**BaTiO3 (cubic perovskite): finding the shear strain between [110] and [001] that gives a target minimum direct gap**

The question addressed by these LDA calculations in GPAW 26.7.0 is at which shear strain between [110] and [001] the minimum direct gap of BaTiO3 (cubic perovskite) equals 1.683 eV, within a tolerance of 0.010 eV. Runs can be performed at 0, +1.8, +3.6 and +5.4 %, and at no settings in between.

Starting from +5.4 %, the first result is 1.580 eV. The opening run sat at one end of the available settings, and the value it produced was too low. The remaining candidates all lie on one side, so +3.6 % comes next. Its result is 1.680 eV. That value is close enough to the target of 1.683 eV, and no further runs are needed.